The formation energy of crystals of space group Cmcm and the search for a target value

Which of 14 crystals of space group Cmcm has a formation energy of -1.0650 eV/atom, within 0.1000 eV/atom? The formation energy is calculated with LAK in VASP, one candidate at a time. The table lists the volume per atom for each candidate, taken from earlier calculations.

| candidate | volume per atom (Å³) |
|---|---|
| Li4GeO4 | 9.74 |
| CaTi2PbO6 | 12.02 |
| Li4SiO4 | 9.02 |
| MgTi2O5 | 11.59 |
| ThAu | 27.50 |
| BiPSe4 | 32.81 |
| MgSn2O5 | 13.08 |
| MgHf2O5 | 13.28 |
| BiPO4 | 13.58 |
| CsPbI3 | 48.16 |
| ThRh | 24.47 |
| MgZr2O5 | 13.70 |
| SrCaTi2O6 | 11.87 |
| BiPS4 | 27.28 |

Earlier results for crystals of space group Cmcm show that those with a larger volume per atom mostly have a higher formation energy, and this guides the choice.

MgHf2O5 comes first. Its formation energy is -3.7016 eV/atom. Since the value is too low, BiPSe4 follows, with its larger volume per atom of 32.81 Å³. The result is -0.1064 eV/atom. By a straight line through the last two results, the target lies at a volume per atom of roughly 27.60 Å³. Next is ThAu (27.50 Å³), with a result of -0.6774 eV/atom. A linear estimate puts the target near a volume per atom of 23.90 Å³, so ThRh, the nearest remaining at 24.47 Å³, comes next. The result is -1.0287 eV/atom. It is therefore the crystal that was sought, and no further candidates need checking.